## Finding the share of W replaced by Mn that gives W7Mo (P-4m2) a chosen lattice parameter a

I want to find the share of W replaced by Mn at which W7Mo (P-4m2) has a lattice parameter a of 5.001 Å, within 0.003 Å. For this I use PBEsol in the unnamed code. The runs I have available cover 0, 3.57, 7.14 and 14.29 % and nothing in between.

I begin at 14.29 %, which gives 4.969 Å. My first run used a setting at one end of the range, and the value came out too low. That leaves settings on one side only, so I try 3.57 % next, which gives 5.017 Å. If the value changed linearly, the target would be reached at about 7.1 %. The closest available setting is 7.14 %. It gives 5.002 Å. This is near enough to 5.001 Å, and the search is finished.